One candidate at a time, PET-OMat-S calculations in UPET give the density of 12 crystals of four elements, until one reaches 6.40 g/cm³ within 0.30 g/cm³.

The mean atomic mass of each candidate is already known and listed below.

| candidate | mean atomic mass (u) |
|---|---|
| Mn6AlAgC2 (P4/mmm) | 49 |
| NbAl2Co8W (P3m1) | 67 |
| TiTaAl2C4 (C2/m) | 41 |
| TiPbSO2 (P4/mmm) | 64 |
| Co3MoSi3Ge (R3) | 54 |
| Cd3Pt3SnSb (Pm) | 145 |
| Co3PtSiS2 (R-3m) | 66 |
| BaHfBiSb (R3m) | 162 |
| Co3Ni2IrRu2 (Pmmm) | 86 |
| NaVH3O (P-1) | 15 |
| Hg2Pb2SeS3 (P3m1) | 124 |
| Ti4AlCuSe8 (F-43m) | 65 |

Previous work on crystals of four elements shows that their mean atomic masses and densities mostly increase together, which guides the selection. The first candidate is NbAl2Co8W, with a density of 9.22 g/cm³. The result is above the target. We turn to NaVH3O, whose mean atomic mass is lower at 15 u, and obtain 2.35 g/cm³. A straight line through the last two results puts the target at a mean atomic mass of about 46 u. Of the remaining candidates, Mn6AlAgC2 comes nearest, with 49 u, and it gives 6.97 g/cm³. Based on a straight line through the last two values, the target lies at a mean atomic mass of approximately 45 u. The closest candidate not yet calculated is TiTaAl2C4, at 41 u, and its result is 6.66 g/cm³. The search stops here, since this crystal meets the requirement. It took four runs.